The task is to find the biaxial strain in the (001) plane at which Ba3ZrTi2O9 (P4mm) has a band gap of 1.76 eV, within 0.01 eV, using PBEsol in VASP 6.6.1. Calculations are available only at the following settings: 0, +0.75, +1.5 and +2.25 %.

A first run is made at 0 %. It gives 1.83 eV. Because the first setting lay at the limit of the range and the value came out too high, only one side is left to search. The run at +0.75 % gives 1.76 eV. The value falls inside the tolerance around the target, 1.76 eV, and the search ends.